Finding a target longitudinal speed of sound in crystals of space group P3m1

We search 14 crystals of space group P3m1 for one with a longitudinal speed of sound of 7.2 km/s, within 0.1 km/s. Each candidate is calculated separately with PBEsol in the unnamed code.

Here is the volume per atom of each candidate, taken from earlier calculations.

```
candidate,volume per atom (Å³)
Al6Sb3As2P,25.466
HfTi3Al2C2,14.319
RbK2Nb3O9,13.027
Y3ScIn4B4N12,12.425
ScGa5N6,11.834
AlIn5As3P3,25.831
Hg2SeS,27.071
Al3CoNiRu,12.077
WMoB,12.682
BeCd2Se3,24.191
In6SbAs4P,28.728
Zn3HgSeS3,21.423
Mg2ZnCdS4,22.239
Al3CoRh,14.280
```

Earlier results show a trend for crystals of space group P3m1. A larger volume per atom usually comes with a lower longitudinal speed of sound. We choose candidates with this in mind.

1. First candidate: In6SbAs4P, with 4.0 km/s.
2. The value is below the target. We move to a smaller volume per atom and try WMoB (12.682 Å³), which gives 6.3 km/s.
3. Below target. ScGa5N6 has a smaller volume per atom, 11.834 Å³, and gives 7.1 km/s.

That is the crystal we were after. The search ends.